Which of 11 crystals of space group C2/m that contain rhodium has a density of 6.0 g/cm³, within 0.3 g/cm³? You calculate the density for one candidate at a time with SevenNet-0 in SevenNet 0.13.0.

The mean atomic mass is known for all candidates and appears in the following table.

| candidate | mean atomic mass (u) |
|---|---|
| Al5Co2Rh3 | 56 |
| Al5NiCu2Rh2 | 53 |
| CoRh | 81 |
| RhRu2 | 102 |
| Rh3Te4 | 117 |
| Sr4TaRhO8 | 54 |
| Cu2PtRh | 106 |
| Ni2Rh3Ru | 88 |
| Ni2PtRh2Ru | 103 |
| RhRu | 102 |
| Sr4RhSbO8 | 50 |

We pick candidates with a simple rule that holds for crystals of space group C2/m that contain rhodium: a higher mean atomic mass usually comes with a higher density. Al5Co2Rh3 comes first, with a density of 7.2 g/cm³. The value is too high. Next is Sr4RhSbO8, whose mean atomic mass of 50 u is lower, and the result is 5.6 g/cm³. A straight line through the last two results puts the target at a mean atomic mass of about 52 u. Of the candidates left, Al5NiCu2Rh2 comes nearest with 53 u, and it gives 6.2 g/cm³. The value is close enough to 6.0 g/cm³, so this crystal is the answer.